Using SIESTA at the BLYP level, we search for the strain along [010] under uniaxial stress that brings the minimum direct gap of CdSiGeSnO7 (P1) to 2.46 eV within 0.01 eV. Geometry relaxation had been carried out with r2SCAN before these calculations. Runs are available at -2.4, -1.2, 0, +1.2 and +2.4 % and at no intermediate values.

A first calculation at 0 % returns 2.49 eV. The value exceeds the target. Since a single run gives no direction, we try -1.2 % next, obtaining 2.51 eV. The last step went the wrong way, so +1.2 %, on the other side, is next. It gives 2.46 eV. Since this matches the target of 2.46 eV within the tolerance, no further runs are needed.